We calculate the band gap of 14 crystals of space group R3c one after the other with LDA (VWN) in FLEUR, until a value lies within 0.20 eV of 5.37 eV. The geometries come from a prior relaxation with PBEsol. The mean atomic mass of each candidate is already known and listed below.

| candidate | mean atomic mass (u) |
|---|---|
| ScGaO3 | 32.5 |
| RuBiO3 | 71.6 |
| CdTiO3 | 41.7 |
| ScInO3 | 41.6 |
| AlInO3 | 38.0 |
| AlGaO3 | 28.9 |
| MgSiO3 | 20.1 |
| MgTiO3 | 24.0 |
| GaInO3 | 46.5 |
| BiFeO3 | 62.6 |
| AlBiO3 | 56.8 |
| Zr3CN | 59.9 |
| LuGaO3 | 58.5 |
| ScBiO3 | 60.4 |

Earlier results for crystals of space group R3c show that those with a higher mean atomic mass mostly have a smaller band gap. This guides the choice of candidates.

We start with ScBiO3: 3.07 eV.

That is too low, so a crystal with a lower mean atomic mass comes next: AlInO3, with a mean atomic mass of 38.0 u. It gives 2.43 eV.

The result for AlInO3 moved away from the target, against the rule of thumb, so the mean atomic mass is not all that counts. The search continues. Since the value is below the target, the next candidate has a lower mean atomic mass: MgSiO3 at 20.1 u, giving 5.44 eV.

This crystal meets the target of 5.37 eV, and the search stops here.